The search covers 9 crystals of three elements. The target is a shear modulus of 37 GPa with a tolerance of 1 GPa, and each candidate is calculated singly with PBEsol+D3 in SIESTA 5.4.2.

Previous calculations have determined the mean nearest-neighbour distance of all candidates. The table gives these results.

| candidate | structure | mean nearest-neighbour distance (Å) |
|---|---|---|
| KNaH2 | P4/mmm | 2.616 |
| LiAsBr4 | C2/m | 2.660 |
| KPbF3 | cubic perovskite | 2.562 |
| Al4Se3S | P3m1 | 2.421 |
| P2Te2Se | R-3m | 2.710 |
| AlAgO2 | R-3m | 1.960 |
| Zn4TeS3 | P3m1 | 2.331 |
| Cd4Te3S | Pmm2 | 2.649 |
| GaIn3Se4 | P3m1 | 2.608 |

Earlier results for crystals of three elements show that the mean nearest-neighbour distance and the shear modulus mostly move in opposite directions. This trend guides the choice of candidates.

1. The search starts with KPbF3, which gives 13 GPa.
2. Since the result is too low, a candidate with a smaller mean nearest-neighbour distance is chosen. AlAgO2 has a mean nearest-neighbour distance of 1.960 Å and gives 46 GPa.
3. The target lies below this value. The next crystal should have a larger mean nearest-neighbour distance, and Zn4TeS3, at 2.331 Å, is chosen. Its result is 26 GPa.

The search ends without a match. The results so far and the rule that guided the search put the mean nearest-neighbour distance of the wanted crystal between 1.960 Å and 2.331 Å. None of the untried candidates falls in that range. The closest result was that of AlAgO2, at 46 GPa.